# Target volume per atom of ZnO (wurtzite): determination of the required biaxial strain in the (0001) plane

For ZnO (wurtzite), the biaxial strain in the (0001) plane giving a volume per atom of 12.13 Å³ within 0.01 Å³ is located with PBE+D3(BJ) calculations in SIESTA. Runs are restricted to 0, +1.2, +2.4 and +3.6 %, and no other settings can be used.

At 0 %, a value of 12.04 Å³ is obtained.

It is known that stretching a crystal usually gives it more volume. With the current value too low, +1.2 % was therefore chosen next, and 12.13 Å³ was obtained.

Since the target is reached within the tolerance, the search is complete.